Crystals of three elements with a given maximum zone-centre phonon frequency without LO shift

Which of 11 crystals of three elements has a maximum zone-centre phonon frequency without LO shift of 252.8 cm⁻¹, within 20.0 cm⁻¹? The maximum zone-centre phonon frequency without LO shift is calculated with r2SCAN in the unnamed plane-wave code, one candidate at a time.

Earlier calculations provide the mean nearest-neighbour distance for all candidates, as shown here.

```
candidate          mean nearest-neighbour distance (Å)
NaYO2 (R-3m)                                      2.34
AgAu2Sn (P-6m2)                                   2.80
In4SbP3 (R3m)                                     2.59
Nb2CuRu (P4/mmm)                                  2.72
AlI3O9 (P6_3)                                     1.82
LiSc2Ir (Heusler)                                 2.82
HgPbS2 (P-4m2)                                    2.65
Ge2SiN4 (Cc)                                      1.78
NiRuSi2 (P2_1)                                    2.36
ZnCd3S4 (I-42m)                                   2.42
CoNiS2 (R-3m)                                     2.15
```

Among crystals of three elements, a larger mean nearest-neighbour distance has mostly gone with a lower maximum zone-centre phonon frequency without LO shift in earlier results. The choice of the next candidate relies on this, within crystals of three elements only.

1. First candidate: ZnCd3S4, giving 301.6 cm⁻¹.
2. This is too high, so a crystal with a larger mean nearest-neighbour distance is next: HgPbS2, with 2.65 Å. It gives 251.3 cm⁻¹.

This crystal is the one that was looked for. No further candidates are checked.